**The biaxial strain in the (001) plane needed for a chosen basal-plane Drude plasma energy in IrO2 (rutile)**

Target: a basal-plane Drude plasma energy of 4.282 eV for IrO2 (rutile), with a tolerance of 0.008 eV. We vary the biaxial strain in the (001) plane and calculate each case with PBEsol in the unnamed code. Any run has to use one of -2.4, -1.2, 0, +1.2 and +2.4 %. Settings in between are not available.

We start at 0 % and get 4.240 eV.
Too low, and with a single point the direction is unclear. A second run at -2.4 % gives 4.316 eV.
A straight line through the last two runs reaches the target at about -1.3 %. The nearest available setting is -1.2 %, and it gives 4.282 eV.
That lands within the tolerance around the target 4.282 eV, and we stop.